Goal: find the strain along [111] under uniaxial stress that brings the density of Cu (fcc) to 9.53 g/cm³, give or take 0.01 g/cm³. Method: LDA, code: VASP. Only 0, +0.8, +1.6 and +2.4 % are available as settings for a run.

At 0 % the result is 9.64 g/cm³. The value so far is too high. Since stretching a crystal usually lowers its density, the next setting to try is +1.6 %, which gives 9.58 g/cm³.

The linear estimate from the two latest results is about +2.93 %. At +2.4 %, the nearest available setting, the result is 9.54 g/cm³. This is close enough to the target of 9.53 g/cm³, and the search stops after three runs.